### Which of the crystals that contain germanium comes closest to a target effective electron mass

Which of these 9 crystals that contain germanium has an effective electron mass of 0.276 mₑ, give or take 0.010 mₑ? One candidate at a time, rSCAN calculations in VASP answer that. All calculations start from structures already relaxed with r2SCAN.

For each candidate, the minimum direct gap is available from earlier calculations:

```
candidate      structure  minimum direct gap (eV)
Si3GeO8            P-4m2                      5.6
Sr2MgGe2O7       P-42_1m                      4.4
SiGe5N8             R-3m                      2.7
Si14GeSn           P-4m2                      0.5
HfAl4Si2GeO14         Cm                      4.7
Sc4HfSi2GeO14         Cm                      5.0
HfGa4Si2GeO14         Cm                      3.6
HfIn4Si2GeO14         Cm                      3.1
MgZnGe2O6             Cm                      1.1
```

Among crystals that contain germanium, a larger minimum direct gap mostly goes with a larger effective electron mass, at least in earlier results. That is a useful guide here. Starting with HfIn4Si2GeO14, the result is 0.357 mₑ. That is too high, so a crystal with a smaller minimum direct gap comes next: SiGe5N8, whose minimum direct gap is 2.7 eV. It gives 0.386 mₑ. Here SiGe5N8 breaks the rule of thumb, moving away from the target, so more than minimum direct gap matters. With the last result too high, MgZnGe2O6 follows (minimum direct gap 1.1 eV, which is smaller), and it gives 0.270 mₑ. This crystal matches 0.276 mₑ within tolerance, which ends the search.